At which biaxial strain in the (001) plane does the minimum direct gap of SrCl2 (fluorite) reach 5.304 eV, within 0.020 eV? This is answered with PBEsol calculations in Elk. The available settings are limited to -4.5, -3, -1.5 and 0 %.

Starting at 0 %, the calculation gives 5.343 eV.

Run one sat at the edge of the available settings and came out too high. With one side left to search, -3 % is next. Result: 5.168 eV.

Since the target falls between the results at -3 % and 0 %, the next run is at -1.5 %. It gives 5.268 eV.

Settings -1.5 % and 0 % are neighbours, and the target 5.304 eV falls between their results. Both lie outside the tolerance, so no setting is accepted. -1.5 % comes closest, with 5.268 eV. By linear interpolation the target corresponds to roughly -0.8 %.